The task: find which of 14 crystals that contain zirconium reaches a maximum zone-centre phonon frequency without LO shift of 736 cm⁻¹, within 20 cm⁻¹, calculating one candidate at a time with MACE-MPA-0 in MACE 0.3.16.

The mean atomic mass of each candidate is already known:

```
candidate    structure  mean atomic mass (u)
ZrHfGe2O8        I-4m2                  45.2
ZrHf4N5           Immm                  87.5
Zr3Ti4VSi8        Pmm2                  46.3
ZrHfTiO6          Imm2                  46.0
Zr2SiGe           Pmmm                  70.8
BaSr2Zr3O9      P4/mmm                  48.7
NaLaZr2O6        I-42m                  44.0
ZrHfSn2O6          R3m                  60.3
Zr2Hf2SeS7          Cm                  70.2
ZrVN2            P-6m2                  42.5
Zr2VCN2           Imm2                  45.6
Ba3Zr3In2C2      P-4m2                  93.9
Zr5C2N3         I4/mmm                  52.2
Zr4Hf3Si          Pmm2                 116.1
```

For crystals that contain zirconium, earlier results link a higher mean atomic mass to lower values of maximum zone-centre phonon frequency without LO shift in most cases, which guides the choice of candidate.

For ZrHfGe2O8, the first candidate, the maximum zone-centre phonon frequency without LO shift is 851 cm⁻¹.

This is more than the target, which points toward a higher mean atomic mass. ZrHfSn2O6, with 60.3 u, gives 735 cm⁻¹.

The search therefore ends here with the crystal sought.